Among 14 crystals that contain strontium, which one has a shear modulus of 32 GPa, within 2 GPa? PET-OMat-S calculations in UPET are run for one candidate at a time.

The volume per atom of each candidate is known from earlier calculations. The table lists them.

| candidate | structure | volume per atom (Å³) |
|---|---|---|
| SrAl2 | cubic Laves | 23.7 |
| BaSrPt2AsP | P3m1 | 24.5 |
| SrCdPCl | Pmm2 | 27.2 |
| Sr3VMnO8 | R3m | 14.5 |
| Sr2ZrCrO6 | P4/mmm | 13.2 |
| SrLiGaP2 | I-4m2 | 20.0 |
| SrZnGaPt | R3m | 23.2 |
| BaSrGe | half-Heusler | 41.0 |
| Sr3Ni2O5 | Immm | 14.2 |
| SrVAs2 | P2_1/c | 27.4 |
| Sr2PdPt3 | R-3m | 20.5 |
| Sr2MgS3 | P-3m1 | 24.3 |
| BaSrCd4Sb4 | P2/m | 32.6 |
| Sr3SeS2 | P-3m1 | 29.0 |

For crystals that contain strontium, earlier results indicate that the shear modulus is mostly lower where the volume per atom is larger. The search uses this to decide which candidate to try.

The first candidate is Sr2ZrCrO6. Its shear modulus is 88 GPa. Too high, so the search moves to a larger volume per atom. Sr3SeS2 has 29.0 Å³ and gives 30 GPa. This is the one that was looked for, with the target of 32 GPa met.